We look for a minimum direct gap of 2.39 eV, within 0.20 eV, among 12 crystals that contain sulfur, calculating one candidate at a time with G0W0@r2SCAN in VASP. Before these calculations, the structures had been relaxed with a different method, PBEsol.

This table lists the known mean atomic mass of each candidate.

\begin{tabular}{lrr}
\hline
candidate & structure & mean atomic mass (u) \\
\hline
KHS & Pmc2\_1 & 24.1 \\
Zn3SeS2 & P6\_3mc & 56.5 \\
In2Ag2Te3S & C2 & 107.5 \\
LiHS & Pmc2\_1 & 13.3 \\
MgS & wurtzite & 28.2 \\
ZnS & wurtzite & 48.7 \\
Ca2MgS3 & Immm & 33.4 \\
ZnHgSeS & P3m1 & 94.3 \\
Mg3Be2Se4S & I-4m2 & 43.9 \\
NaHS & Pmc2\_1 & 18.7 \\
Li2In2Te3S & C2 & 82.3 \\
Ca2Ti2S3O3 & Fmm2 & 32.0 \\
\hline
\end{tabular}

Earlier results for crystals that contain sulfur show that those with a higher mean atomic mass mostly have a smaller minimum direct gap. We use this to guide the choice.

Candidate one is ZnS, and its minimum direct gap is 3.76 eV. The result is above the target, so we move to a higher mean atomic mass. The crystal Li2In2Te3S, at 82.3 u, gives 2.64 eV. Draw a straight line through the last two results: it reaches the target at a mean atomic mass of about 89.8 u. Among those left, ZnHgSeS with 94.3 u is nearest. Its result is 1.17 eV. Here the search finds nothing. Going by the results and by the rule that guided the search, the mean atomic mass of the wanted crystal should lie between 82.3 u and 94.3 u. No untried candidate has a mean atomic mass in that range. Of all results, the one for Li2In2Te3S came closest, at 2.64 eV.